Here 11 crystals with the rock-salt structure are checked one at a time for a bulk modulus of 96.60 GPa, to within 3.00 GPa, using PW91 in SIESTA 5.4.2. For reference, the table below gives the volume per atom of the candidates, taken from earlier calculations.

| candidate | volume per atom (Å³) |
|---|---|
| YS | 21.172 |
| HfN | 11.753 |
| LaP | 27.900 |
| ZrSi | 19.758 |
| SnO | 16.987 |
| GaAs | 19.996 |
| MgO | 9.788 |
| BAs | 12.647 |
| AlAs | 18.923 |
| PbSe | 30.482 |
| LaO | 17.317 |

The choice is guided by earlier results for crystals with the rock-salt structure. There, crystals with a larger volume per atom mostly had a lower bulk modulus. We start with BAs and get 125.12 GPa. The result is too high. We move to SnO, whose volume per atom is larger at 16.987 Å³, and get 98.37 GPa. This is the one. No further candidates are needed.